The task is to find, among 10 crystals of four elements, a crystal with a minimum direct gap of 5.1 eV, to within 0.2 eV. Each candidate is calculated separately with revTPSS in VASP. The atomic positions and cell shapes had already been relaxed with PBEsol. The present calculations start from those structures. The table below gives the mean atomic mass of each candidate, which is known in advance.

```
candidate	structure	mean atomic mass (u)
Zn2Hg3Se2S3	R3m	98.7
ScZnAlO4	R3m	28.8
SrSnPCl	R3m	68.2
AlGa2SbP2	I-4m2	58.4
YSc2Ga2N5	I4mm	38.8
K2TaNbO6	P4/mmm	44.8
AlGa2InS6	R3	47.4
Sc2AlGaO6	R3	28.3
CaLi2SiO4	P3_121	18.3
LaScInN3	Imm2	56.8
```

We can make use of earlier results for crystals of four elements. In those, the mean atomic mass and the minimum direct gap mostly move in opposite directions, so a higher mean atomic mass points to a smaller minimum direct gap.

The search opens with K2TaNbO6, whose minimum direct gap turns out to be 2.0 eV.

Too low. To bring the value up, we move to a lower mean atomic mass. The next candidate is CaLi2SiO4 with 18.3 u, and it gives 5.2 eV.

That is close enough to 5.1 eV, and the search ends with this crystal.